Which of 12 selenium-doped crystals has a maximum gap near the Fermi level of 0.437 eV, to within 0.090 eV? To answer this, the maximum gap near the Fermi level is calculated with r2SCAN in the unnamed code for one candidate at a time. The table below lists the change in volume per atom of each candidate, taken from earlier calculations.

| candidate | crystal structure | defect | change in volume (%) |
|---|---|---|---|
| Cu2ZnSnS4 | I-4 | Se-doped, cell of 40 atoms | -0.047 |
| LiNbO2 | P6_3/mmc | Se-doped, cell of 32 atoms | 6.351 |
| Sr3Ti2O7 | I4/mmm | Se-doped, cell of 48 atoms | 3.833 |
| Y2O3 | Ia-3 | Se-doped, cell of 40 atoms | 2.908 |
| AgInTe2 | I-42d | Se-doped, cell of 32 atoms | -1.184 |
| YSc2InN4 | I-4m2 | Se-doped, cell of 32 atoms | 4.779 |
| LiNbO3 | R-3 | Se-doped, cell of 40 atoms | 6.545 |
| AlInAsP | Pmm2 | Se-doped, cell of 32 atoms | 0.963 |
| CaCu2S2 | P-3m1 | Se-doped, cell of 45 atoms | 0.807 |
| Ge | P4_32_12 | Se-doped, cell of 48 atoms | 0.899 |
| CaGe2O5 | Pbam | Se-doped, cell of 32 atoms | 6.122 |
| Mg2Zn3S5 | R3m | Se-doped, cell of 30 atoms | 0.989 |

Earlier results for selenium-doped crystals show that those with a larger change in volume per atom mostly have a larger maximum gap near the Fermi level, and this guides the choice of candidates.

The first candidate is Se-doped CaGe2O5, for which the maximum gap near the Fermi level comes out as 1.771 eV.

The result lies above the target. A candidate with a smaller change in volume per atom is therefore selected, namely Se-doped Sr3Ti2O7, at 3.833 %, and its calculation yields 1.727 eV.

To lower the result, the search moves to a smaller change in volume per atom, selecting Se-doped Cu2ZnSnS4 (-0.047 %). The value obtained is 0.710 eV.

A linear estimate from the last two results suggests a change in volume per atom of roughly -1.089 %. Among the candidates left, Se-doped AgInTe2 (-1.184 %) is nearest, and its calculation yields 0.523 eV.

Accordingly, this is the crystal that was looked for, and no further candidates need be examined.